This search looks for the biaxial strain in the (001) plane that gives MgZnS2 (Cm) a volume per atom of 20.524 Å³. The tolerance is 0.040 Å³. Each run uses PBEsol in Quantum ESPRESSO. Only -1.2, 0, +1.2 and +2.4 % can be used. Other settings are not available for runs.

At 0 %, the first calculation gives 20.808 Å³. The value so far is too high. It is known that stretching a crystal usually gives it more volume. The next setting is therefore −1.2 %. It gives 20.527 Å³. The target is met. The search ends here, after two runs.